### Selection by minimum direct gap from crystals that contain gallium

For 10 crystals that contain gallium I look for a minimum direct gap of 4.557 eV, allowing 0.100 eV. The minimum direct gap is calculated in GPAW with HSE06@PBE, one candidate after another. Before these calculations I relaxed the crystal structures with a different method, LDA. Each candidate's mean atomic mass is given below. These values are known before the search starts.

| candidate | structure | mean atomic mass (u) |
|---|---|---|
| GaSbO4 | P3_121 | 43 |
| GaTlF4 | I-4m2 | 58 |
| GaInO3 | R-3 | 47 |
| AlGa4As5 | Cm | 68 |
| Ga2O3 | C2/m | 37 |
| Al3GaO6 | R3 | 25 |
| YAlGa2P4 | Pm | 47 |
| GaBiO3 | R3c | 65 |
| GaAs | wurtzite | 72 |
| GaInS3 | Cm | 56 |

For crystals that contain gallium, earlier results show that a smaller minimum direct gap mostly comes with a higher mean atomic mass. This guides my choice among the candidates.

For GaTlF4, the first candidate, the result is 5.134 eV. That is too high, so I turn to a crystal with a higher mean atomic mass: GaBiO3, whose mean atomic mass is 65 u. It gives 4.611 eV. So this is the crystal the search was meant to find.